### Finding the strain along [001] under uniaxial stress that gives Na2Te (antifluorite) a wanted mean nearest-neighbour distance

We want the mean nearest-neighbour distance of Na2Te (antifluorite) to come to 3.1401 Å, within 0.0009 Å, by changing the strain along [001] under uniaxial stress. Calculations with r2SCAN in VASP 6.6.1 show when it does. The choice is limited to -3, -2, -1 and 0 %, the only settings at which runs can be made.

The search begins at 0 %, which gives 3.1461 Å. So far the result is too high. We know that stretching a crystal usually moves its atoms apart, so we move to -2 % and get 3.1344 Å. From the last two runs, a linear estimate puts the target at about -1.0 %. At -1 %, the nearest available setting, the result is 3.1401 Å. That is close enough to 3.1401 Å, so we stop.